# Choosing among crystals that contain platinum to match a set effective electron mass

Using r2SCAN+D3(BJ) in GPAW 26.7.0, we look through 13 crystals that contain platinum one by one for an effective electron mass of 1.12 mₑ, within 0.03 mₑ. Earlier calculations give the following band gaps for the candidates.

<table>
<tr><th>candidate</th><th>band gap (eV)</th></tr>
<tr><td>HfPtS4 (P3m1)</td><td>1.0</td></tr>
<tr><td>HfPt3Se5S3 (Pm)</td><td>0.5</td></tr>
<tr><td>ZrPtS4 (P2/m)</td><td>0.9</td></tr>
<tr><td>Zr4HfPtS12 (C2/m)</td><td>1.2</td></tr>
<tr><td>HfPtSnS6 (Cm)</td><td>1.4</td></tr>
<tr><td>Pt2Sn2SeS7 (Cm)</td><td>1.2</td></tr>
<tr><td>PtSnS4 (P2/m)</td><td>1.2</td></tr>
<tr><td>Zr2PtSnS8 (C2/m)</td><td>1.0</td></tr>
<tr><td>ZrPtSn2Se8 (P2/m)</td><td>0.5</td></tr>
<tr><td>Pt2SnSe3S3 (P3m1)</td><td>0.7</td></tr>
<tr><td>Hf2PtS6 (C2/m)</td><td>1.4</td></tr>
<tr><td>HfPtS4 (P2/m)</td><td>1.0</td></tr>
<tr><td>PtSnSe2S2 (P2/m)</td><td>0.9</td></tr>
</table>

Among crystals that contain platinum, a larger band gap has mostly gone with a larger effective electron mass in earlier results. We use this to choose the next candidate.

We start with HfPtS4 (P2/m), which gives 0.45 mₑ.

Since the value is too low, a crystal with a larger band gap comes next. That is HfPtSnS6, at 1.4 eV, and it yields 1.12 mₑ.

That matches the target of 1.12 mₑ, and the search stops after two runs.